At which pressure does the mean nearest-neighbour distance of AlCo (CsCl type) reach 2.409 Å, within 0.002 Å? r2SCAN calculations in VASP are used to find out. Only 0, 3, 6 and 9 GPa can be used as settings for the runs.

The search begins at 0 GPa, with a result of 2.443 Å. The current value is too high. It is known that pressure usually brings the atoms closer together. Accordingly, 6 GPa comes next and yields 2.420 Å. A linear estimate from the last two points gives about 8.9 GPa. The closest setting available, 9 GPa, gives 2.410 Å. The tolerance is met, and the search concludes.